## Finding a crystal with a given elastic constant C33 among crystals of space group P-3m1 that contain nitrogen

Which of 9 crystals of space group P-3m1 that contain nitrogen has an elastic constant C33 of 434.10 GPa, within 10.00 GPa? The elastic constant C33 is calculated for one candidate at a time with SevenNet-0 in SevenNet. Each candidate's formation energy is known from earlier calculations. The values are:

| candidate | formation energy (eV/atom) |
|---|---|
| Zr2HfCN2 | -1.5101 |
| Nb2CrWN4 | -0.5410 |
| HfTiN2 | -1.7106 |
| Ti2VCN2 | -1.2494 |
| ZrHfMo4N6 | -0.7568 |
| Hf2MoCN2 | -1.0341 |
| Hf2VCN2 | -1.2416 |
| CrW2MoN4 | -0.4030 |
| Zr2VCN2 | -1.1419 |

Among crystals of space group P-3m1 that contain nitrogen, a higher formation energy mostly goes with a higher elastic constant C33, as earlier results show. We use this to choose among the candidates.

The first candidate is Hf2VCN2. Its elastic constant C33 comes out as 412.09 GPa. This is too low, so the next candidate should have a higher formation energy. We take Zr2VCN2, whose formation energy is -1.1419 eV/atom. It gives 389.98 GPa. For Zr2VCN2, the value went the wrong way, contrary to the rule of thumb. This shows that the formation energy is not the only factor. We continue. To raise the result, we choose a higher formation energy. The candidate Hf2MoCN2 (-1.0341 eV/atom) gives 438.21 GPa. This result is within the tolerance, so this is the crystal being sought.